Target for this search: a minimum direct gap of 0.969 eV for SiGe (Imm2), within 0.010 eV, set by choosing the biaxial strain in the (100) plane. The runs are done with PBE in VASP. All structures come from an earlier relaxation with PBEsol. Runs are possible only at the following settings: -2.25, -1.5, -0.75 and 0 %.

The first run, at 0 %, gives 1.110 eV. Starting from an end setting gave a result that is too high. The search therefore proceeds in the one direction left open, to -1.5 %, where the result is 0.975 eV. The search is complete after two runs, since the value meets the tolerance.